Finding the pressure that gives Mg2GeO4 (spinel) a target mean nearest-neighbour distance

For Mg2GeO4 (spinel), we seek the pressure at which the mean nearest-neighbour distance equals 1.869 Å within 0.001 Å, using PET-OMat-S calculations in UPET. For reference, the available settings are 0, 3, 6 and 9 GPa, and no others.

A first run is made at 0 GPa. The result is 1.886 Å. The value so far is too high. Since pressure usually brings the atoms closer together, the next run moves to 6 GPa, which gives 1.868 Å. This lies within the tolerance, so the search ends after two runs. The exact target of 1.869 Å would lie at about 5.67 GPa, by interpolation between the runs.